Which of 17 crystals that contain barium has a mean nearest-neighbour distance of 2.188 Å, within 0.020 Å? We calculate the mean nearest-neighbour distance one candidate at a time with TM in VASP.

For each candidate we already know the mean atomic mass, as listed below.

| candidate | mean atomic mass (u) |
|---|---|
| BaTiSe3 (cubic perovskite) | 84.4 |
| BaZrO3 (cubic perovskite) | 55.3 |
| BaSrAgSbO6 (I-4) | 55.1 |
| BaTiO3 (cubic perovskite) | 46.6 |
| Ba2TaAlO6 (Fm-3m) | 57.9 |
| Ba2ScHfO6 (Fm-3m) | 59.4 |
| Ba2HfTiO6 (P4mm) | 59.7 |
| Ba2LaTaO6 (C2/m) | 69.1 |
| BaTiS3 (cubic perovskite) | 56.3 |
| Ba2ZrTiSe6 (Fm-3m) | 88.8 |
| BaZnSi (P6_3/mmc) | 76.9 |
| Ba2AgSbO6 (I4/m) | 60.0 |
| Ba2ZrTiO6 (P4mm) | 51.0 |
| BaPbO3 (cubic perovskite) | 78.5 |
| BaReF6 (R-3m) | 54.7 |
| Ba2ScTiO6 (Fm-3m) | 46.3 |
| Ba2SrO3 (Cmcm) | 68.4 |

Earlier results for crystals that contain barium show that those with a higher mean atomic mass mostly have a larger mean nearest-neighbour distance. We use this to guide the choice.

We begin with BaPbO3 and obtain a mean nearest-neighbour distance of 2.332 Å. Too high, so we pick Ba2LaTaO6, with a lower mean atomic mass of 69.1 u, and get 2.183 Å. The search ends with Ba2LaTaO6, which gives 2.183 Å.